This part searches for a value of the shear strain between [11-20] and [1-100] that brings the band gap of Zn6CdHgS8 (P3m1) to 0.742 eV. Results within 0.006 eV count as a match. The method is PBEsol, and the program is VASP. We were limited to runs at 0, +2.25, +4.5 and +6.75 %.

A first run is made at 0 %. It gives 0.824 eV. A value above the target at the end of the range leaves only one direction open. The run with +2.25 % comes next and gives 0.784 eV. A straight line through the last two runs reaches the target at about +4.6 %. The nearest available setting is +4.5 %. It gives 0.742 eV. This is within the tolerance. The search is complete.